# Search over biaxial strain in the (100) plane for a target volume per atom in SnSiO4 (P2)

Sought here is the biaxial strain in the (100) plane at which SnSiO4 (P2) attains a volume per atom of 14.85 Å³, within 0.03 Å³, as calculated with PBE in VASP 6.6.1. Runs are restricted to -1.6, -0.8, 0, +0.8 and +1.6 %, and no intermediate settings can be computed.

Starting at 0 %, the calculation yields 14.68 Å³.

So far the value is too low. Since stretching a crystal usually gives it more volume, the next setting lies on the side that corrects this, and +0.8 % gives 14.84 Å³. This lies within the tolerance, and the search ends here.